## Ti3AlC2 (P6_3/mmc): adjusting biaxial strain in the (0001) plane to reach a chosen volume per atom

We look for the biaxial strain in the (0001) plane that gives Ti3AlC2 (P6_3/mmc) a volume per atom of 12.055 Å³, to within 0.030 Å³, using PET-OMAD-S in UPET. The only settings we can calculate are -3, -2, -1 and 0 %.

We begin with 0 %, which yields 12.428 Å³.

The value so far is too high. Since stretching a crystal usually gives it more volume, the next run moves to -1 %, which gives 12.246 Å³.

From the last two runs a straight line gives roughly -2.0 %. We take -2 % as the nearest setting. Result: 12.064 Å³.

This meets the target of 12.055 Å³, so no further runs are needed.